Matching a chosen ionisation energy within films with (110) faces

An ionisation energy of 4.570 eV, to within 0.100 eV, is wanted from among 15 films with (110) faces. The ionisation energy is worked out in VASP with HSE06, one crystal at a time. Geometries come from an earlier relaxation with PBEsol. The band gap of every candidate is already known from earlier calculations. The values are these.

```
candidate	crystal structure	film	band gap (eV)
AlAs(110)	zinc blende	10.0 Å	1.39
TiC(110)	zinc blende	10.0 Å	0.93
BP(110)	zinc blende	14.4 Å	1.13
ScInN2(110)	P4/mmm	11.4 Å	0.91
Al5B2N7(110)	–	11 Å, B at the surface	2.48
Ti3Sn3Se2S10(110)	–	8 Å, Se at the surface	1.32
GaCuTe2(110)	I-42d	6.4 Å	0.89
PbSnS2(110)	P4/mmm	5.9 Å	2.01
CdTe(110)	zinc blende	13.9 Å	2.07
Lu2Si2O7(110)	C2/m	15.9 Å	5.80
CdSnAs2(110)	I-42d	8.6 Å	1.19
NaI(110)	rock salt	4.5 Å	4.43
Ba2PtH6(110)	Cmce	5.4 Å	2.94
LiTeH(110)	Pmc2_1	11.2 Å	3.26
ZnSe(110)	–	8 Å, Se at the surface	3.02
```

Earlier results for films with (110) faces show that those with a larger band gap mostly have a higher ionisation energy. This guides the choice here, though the rule is drawn from films with (110) faces only.

The first candidate is NaI(110), with an ionisation energy of 6.511 eV.

That is too high, so next comes a crystal with a smaller band gap: PbSnS2(110), at 2.01 eV. It gives 4.599 eV.

This crystal is the one sought. The search is complete after two runs.